Matching a wanted density of states near the Fermi level within crystals that contain tellurium

Out of 13 crystals that contain tellurium, we want the one with a density of states near the Fermi level of 0.15 states/eV per atom, within 0.03 states/eV per atom. Candidates are calculated in turn with rSCAN, using VASP. The table shows the volume per atom of every candidate, taken from earlier calculations.

| candidate | volume per atom (Å³) |
|---|---|
| PdTe2 (CdI2 type) | 25.208 |
| MgTe2 (P6_3/mmc) | 32.980 |
| GeBi2Te2Se2 (R-3m) | 28.882 |
| Ga2TeS (P4/mmm) | 21.856 |
| PdTe (NiAs type) | 21.753 |
| PdTe (rock salt) | 21.633 |
| Zr6NiTe2 (P-62m) | 21.190 |
| Cd2TeSe (Amm2) | 27.693 |
| PdTe (wurtzite) | 26.388 |
| GeSb2Te2Se2 (R-3m) | 26.974 |
| CdPbTeS (P4/mmm) | 27.977 |
| ZrPdTe4 (P-3m1) | 29.135 |
| PdTe (zinc blende) | 26.979 |

Among crystals that contain tellurium, a larger volume per atom has mostly gone with a lower density of states near the Fermi level in earlier results. That guides which candidate we try. We start with ZrPdTe4: 0.29 states/eV per atom. Too high. We move to a larger volume per atom and take MgTe2, with 32.980 Å³, which gives 0.15 states/eV per atom. That matches the target 0.15 states/eV per atom within the tolerance, so this is the crystal we wanted.